Searching films with (10-10) faces for a target electron affinity

Which of 9 films with (10-10) faces has an electron affinity of 4.301 eV, within 0.070 eV? The electron affinity is determined for one candidate at a time with SIESTA using LDA. The crystal structures used here had previously been relaxed with PBE. Previous calculations have established the band gap for each candidate, and the table that follows gathers these results.

| candidate | crystal structure | film | band gap (eV) |
|---|---|---|---|
| ZnS(10-10) | P6_3mc | 4.4 Å | 0.64 |
| ZnSe(10-10) | wurtzite | 14.0 Å | 1.59 |
| GaAs(10-10) | wurtzite | 17.5 Å | 0.54 |
| Sc2AlN3(10-10) | P-3m1 | 8.1 Å | 0.73 |
| SiC(10-10) | P6_3mc | 8.0 Å, H-capped | 2.70 |
| MgO(10-10) | wurtzite | 8.6 Å | 2.76 |
| HgTe(10-10) | P3_221 | 15.1 Å | 0.93 |
| Zn3Cd3TeSe3S2(10-10) | P31m | 18.9 Å | 1.26 |
| Rb2SnF6(10-10) | P-3m1 | 21.4 Å | 4.85 |

Among films with (10-10) faces, earlier results indicate that a larger band gap mostly goes together with a smaller electron affinity, which served as a guide in selecting the next candidate.

The first calculation, for SiC(10-10), returns 2.451 eV. Too low a result leads next to GaAs(10-10), whose band gap of 0.54 eV is smaller, and the calculation gives 4.445 eV. A straight line through the last two points indicates a band gap of about 0.70 eV, and Sc2AlN3(10-10), whose band gap of 0.73 eV is the nearest among the rest, returns 3.320 eV. The value lies below the target, which points to a candidate whose band gap is smaller. For ZnS(10-10), with 0.64 eV, the result is 4.298 eV. This value matches the target of 4.301 eV within the tolerance, so this crystal is the one sought.